The task is to set the number of layers so that the band gap of MoSeS (R3m) is 1.7 eV, give or take 0.1 eV. We use PBE+D3(BJ) calculations in GPAW. The runs are limited to 1, 2, 3 and 4 layers.

The first result, at 2 layers, is 0.9 eV. This is below the target. We cannot yet tell which way to move. A second run at 3 layers gives 0.3 eV. The last step went the wrong way. So the next run is at 1 layer, on the other side. It gives 1.7 eV. That is close enough to the target of 1.7 eV. The search stops here.